# The biaxial strain in the (010) plane at which Si2GeSnO8 (Pm) reaches the wanted minimum direct gap

To find the biaxial strain in the (010) plane that gives Si2GeSnO8 (Pm) a minimum direct gap of 1.843 eV (within 0.020 eV), I ran VASP with PBEsol at several settings. I didn't relax the structures with the method used here. They had been relaxed with PBE beforehand. The calculations can only be done at -2, -1, 0, +1 and +2 %, so those are the values to pick from.

At -1 %, the result was 2.093 eV.

That is too high. One run doesn't tell which way to go, so I ran a second one at -2 %. It gave 2.239 eV.

From the last two runs, a linear estimate gives roughly +0.7 %. So I ran +1 %, the nearest setting. That gave 1.844 eV.

This lies within the tolerance of the target. The search took three runs.